Searching crystals of space group P-4m2 for a given formation energy

We search 12 crystals of space group P-4m2 for a formation energy of -1.073 eV/atom, allowing 0.030 eV/atom. The candidates are calculated one after another with PET-OMat-S+D3(BJ), using UPET 0.3.1.

Below, each candidate is listed with its mean atomic mass, which is known beforehand.

<table>
<tr><th>candidate</th><th>mean atomic mass (u)</th></tr>
<tr><td>GaAlN2</td><td>31.2</td></tr>
<tr><td>AlGaIn2As4</td><td>78.3</td></tr>
<tr><td>Ga2SbP</td><td>73.0</td></tr>
<tr><td>Ga3InN4</td><td>47.5</td></tr>
<tr><td>AlGaIn2Sb4</td><td>101.7</td></tr>
<tr><td>InCuTe2</td><td>108.4</td></tr>
<tr><td>CsKMgSe2</td><td>70.9</td></tr>
<tr><td>Al3CuP2Se2</td><td>45.5</td></tr>
<tr><td>RbTiCuN2</td><td>45.0</td></tr>
<tr><td>HgICl</td><td>121.0</td></tr>
<tr><td>Hg4TeS3</td><td>128.3</td></tr>
<tr><td>CsNaMgSe2</td><td>67.6</td></tr>
</table>

In crystals of space group P-4m2, as earlier results show, the formation energy is mostly higher where the mean atomic mass is higher. This points to which candidate to take. First, AlGaIn2Sb4 is calculated. The result is -0.039 eV/atom. To bring the value down, we pick a crystal whose mean atomic mass is lower: GaAlN2, at 31.2 u. The result is -1.074 eV/atom. This crystal meets the target of -1.073 eV/atom within the tolerance, so it is the one we wanted.